Search over biaxial strain in the (0001) plane for the target mean nearest-neighbour distance of Al5CuIr (P-6m2)

At what biaxial strain in the (0001) plane does the mean nearest-neighbour distance of Al5CuIr (P-6m2) reach 2.609 Å, within 0.001 Å? Calculations with PET-OMAD-S in UPET were used to find out. Calculations are available only at the following settings: 0, +1.5, +3 and +4.5 %.

At 0 %, the starting point, the result is 2.633 Å. The first run sat at one end of the available settings and its value came out too high. That leaves only the settings on one side, so the next run uses +3 %, which gives 2.616 Å. A straight-line estimate through the last two runs lands at about +4.2 %. Since +4.5 % is the nearest available setting, that was run next, giving 2.609 Å. That is close enough to the target of 2.609 Å, and the search ends.